To find a crystal among 9 films that contain tin with a work function of 4.046 eV (within 0.010 eV), I calculated candidates one at a time using PBE in GPAW. Earlier calculations give the mean nearest-neighbour distance of every candidate, listed below.

| candidate | crystal structure | film | mean nearest-neighbour distance (Å) |
|---|---|---|---|
| SiGeSn2(100) | – | 11 Å, Ge at the surface | 2.774 |
| CoSn(10-10) | P6/mmm | 10.7 Å | 2.568 |
| InSn(010) | C2/m | 8.5 Å | 3.045 |
| Li2MgAu2Sn(10-10) | – | 8 Å, Mg at the surface | 2.793 |
| Cu2AgSn(100) | P2_1/m | 10.0 Å | 2.646 |
| PtSn2(111) | fluorite | 15.1 Å | 2.801 |
| CeY2Sn9(111) | – | 8 Å, Y at the surface | 3.253 |
| CuAuSn8(010) | C222 | 17.7 Å | 2.788 |
| Ga2Ni3Sn2(001) | C2/m | 4.9 Å | 2.473 |

Among films that contain tin, a larger mean nearest-neighbour distance mostly goes with a smaller work function, at least in earlier results. That is a useful guide here. I began with Cu2AgSn(100) and got a work function of 4.298 eV. To bring the value down, InSn(010) is next, as its mean nearest-neighbour distance is larger (3.045 Å). The result is 3.775 eV. From a linear estimate, the target should be near a mean nearest-neighbour distance of 2.838 Å. Among the remaining crystals, PtSn2(111) (2.801 Å) is closest and gives 4.049 eV. It falls within the tolerance, so the crystal has been found.